## The volume per atom of Li2Ga4PtRh (R-3m) and the biaxial strain in the (0001) plane needed to hit the target

I wanted to find the biaxial strain in the (0001) plane at which Li2Ga4PtRh (R-3m) has a volume per atom of 14.61 Å³ (tolerance 0.01 Å³), so I ran the chgnet package with CHGNet 0.3.0 at several settings. The settings available to me are -1, 0, +1 and +2 %, and nothing in between.

At 0 %, the first result was 14.44 Å³.

The value so far was too low. Since stretching a crystal usually gives it more volume, I knew which side to go to, and the next run at +1 % gave 14.50 Å³.

The last two runs, joined by a straight line, point to about +2.8 %. I went with +2 %, the closest I could do, which gave 14.61 Å³.

That falls within the tolerance, so I did not need further runs. It took three runs in all.

Here is the full list of runs, in the order I ran them.

| strain (%) | volume per atom (Å³) |
|---|---|
| 0 | 14.44 |
| 1 | 14.50 |
| 2 | 14.61 |